# Which strain along [001] under uniaxial stress yields the wanted density for Zr2HfNbO8 (Pmm2)

The density of Zr2HfNbO8 (Pmm2) should come to 7.189 g/cm³, within 0.009 g/cm³. The strain along [001] under uniaxial stress that achieves this is sought with PBE in Quantum ESPRESSO 7.5. The available settings are -1.6, -0.8, 0, +0.8 and +1.6 %, and nothing in between can be run.

The first run, at 0 %, gives 7.139 g/cm³. So far the result is too low, and stretching a crystal usually lowers its density. That points to -1.6 %, which gives 7.231 g/cm³. Drawing a straight line through the last two results puts the target at about -0.87 %. The run at -0.8 %, the nearest setting, gives 7.185 g/cm³. This lies within the tolerance. Done in three runs.